The target here is a density of 4.53 g/cm³ for GaAlN2 (P-4m2), accepted within 0.01 g/cm³. Runs at different values of the biaxial strain in the (001) plane are calculated with vdW-DF in SIESTA until one meets it. Calculations are possible at -2, -1, 0, +1 and +2 %. Settings in between these values are not covered.

The starting point is +1 %, and the result there is 4.44 g/cm³. The current result is too low. Since stretching a crystal usually lowers its density, the next setting is chosen on the side that corrects this, which is 0 %. It gives 4.49 g/cm³.

A straight line through the last two runs reaches the target at about −0.8 %. The nearest available setting is −1 %, which gives 4.53 g/cm³. This value matches 4.53 g/cm³ within the tolerance, which ends the search.

The table below lists every run described above, in the order in which it was made.

| strain (%) | density (g/cm³) |
|---|---|
| 1 | 4.44 |
| 0 | 4.49 |
| −1 | 4.53 |